A target bulk modulus among crystals that contain sodium

The question was which of 16 crystals that contain sodium reaches a bulk modulus of 39 GPa within 1 GPa, and we answered it by calculating one candidate at a time with PBEsol in GPAW 26.7.0.

For each candidate the mean nearest-neighbour distance is already known from earlier calculations:

| candidate | structure | mean nearest-neighbour distance (Å) |
|---|---|---|
| Na3BiSe4 | I-43m | 2.778 |
| NaGe2 | CdI2 type | 2.688 |
| NaMg2AlSe4 | I-42m | 2.493 |
| Na6BiAs | P-6m2 | 3.003 |
| Rb2NaInF6 | Fm-3m | 2.295 |
| NaBeBi | P6_3/mmc | 2.764 |
| BaNa2IN | P4/mmm | 2.709 |
| K2NaRhF6 | Fm-3m | 2.201 |
| NaSrLiGeS4 | I-4 | 2.421 |
| Na3PSe4 | P-42_1c | 2.499 |
| Cs2NaAlCl6 | Fm-3m | 2.634 |
| NaHgSb | P6_3/mmc | 3.003 |
| Na2CdSiS4 | I-42m | 2.334 |
| Na3Bi | Fm-3m | 3.290 |
| Cs2NaYCl6 | Fm-3m | 2.845 |
| NaP | P4/mmm | 2.787 |

Earlier results for crystals that contain sodium show that those with a larger mean nearest-neighbour distance mostly have a lower bulk modulus, which guides the choice among these candidates.

The search began with NaGe2, with a result of 34 GPa. As this falls short of the target, we moved to Na3PSe4, a crystal with a smaller mean nearest-neighbour distance (2.499 Å), which gives 23 GPa. The result for Na3PSe4 moved away from the target, against the rule of thumb, so the mean nearest-neighbour distance is clearly not all that counts. We continued the search nonetheless. Since the result is too low, we chose K2NaRhF6, whose mean nearest-neighbour distance is smaller at 2.201 Å, and obtained 46 GPa. A linear estimate from the last two results points to a mean nearest-neighbour distance of about 2.292 Å. Among those left, Rb2NaInF6 (2.295 Å) is closest, with a result of 42 GPa. Joining the last two results by a straight line suggests a mean nearest-neighbour distance of roughly 2.365 Å. The closest remaining candidate is Na2CdSiS4, at 2.334 Å, which yields 41 GPa. The result exceeds the target, so the next choice was NaSrLiGeS4, with its larger mean nearest-neighbour distance of 2.421 Å. It gives 40 GPa. This is within the tolerance, so the crystal sought has been found after six runs.